### Control of the density of Ba2SrTi3O9 (Pm) by biaxial strain in the (001) plane

We determine, with MACE-MPA-0+D3(BJ) in MACE 0.3.16, the biaxial strain in the (001) plane at which Ba2SrTi3O9 (Pm) attains a density of 5.704 g/cm³ to within 0.010 g/cm³. Calculations are available only at -2.4, -1.2, 0, +1.2 and +2.4 %.

Starting at 0 % gives 5.652 g/cm³.

The value is too low. Since stretching a crystal usually lowers its density, the next setting is -2.4 %, which gives 5.732 g/cm³.

Linear estimation puts the target at about -1.6 %. The nearest setting available is -1.2 %, giving 5.698 g/cm³.

With this result within tolerance, the search for 5.704 g/cm³ ends.